### LaTi2BiO6 (P4/mmm): determination of the pressure that yields a target density

For LaTi2BiO6 (P4/mmm), the pressure is varied until the density comes within 0.02 g/cm³ of 7.15 g/cm³, with each setting calculated in VASP at the LAK level. Runs are possible at the following settings only: 0, 4, 8 and 12 GPa.

A first calculation at 8 GPa yields 7.30 g/cm³. Because pressure raises the density and the current value is too high, 0 GPa is chosen for the next run. It yields 7.01 g/cm³.

A straight line through the last two runs reaches the target at about 3.9 GPa. The nearest available setting, 4 GPa, is used next and gives 7.16 g/cm³. The target is thereby met within the tolerance, so no further runs are made.